## Sifting through crystals that contain magnesium in pursuit of a given minimum direct gap

The task is to find, among 8 crystals that contain magnesium, one with a minimum direct gap of 3.7 eV, give or take 0.1 eV. Candidates are calculated one by one with G0W0@PBE in ABINIT. The crystal structures had already been relaxed with LDA before these calculations were made.

For every candidate, the mean atomic mass is known in advance:

```
candidate        mean atomic mass (u)
KMgSb (P4/nmm)                     62
MgTe (P6_3/mmc)                    76
MgZrO3 (P4mm)                      33
MgZnO2 (P-4m2)                     30
MgHfO3 (P4mm)                      50
MgSnO3 (P4mm)                      38
MgTiO3 (P4mm)                      24
MgH2 (rutile)                       9
```

Looking at earlier results for crystals that contain magnesium, a higher mean atomic mass generally comes with a smaller minimum direct gap. This trend, limited to crystals that contain magnesium, shapes the search.

1. First up is MgTiO3: its minimum direct gap comes out at 5.1 eV.
2. Since the value is above the target, a crystal with a higher mean atomic mass comes next. MgSnO3, whose mean atomic mass is 38 u, yields 3.0 eV.
3. Joining the last two results with a straight line gives a mean atomic mass of about 33 u for the target, and among the remaining crystals MgZrO3 (33 u) lies nearest. Its result is 3.6 eV.

That settles it: this is the crystal that meets the target of 3.7 eV.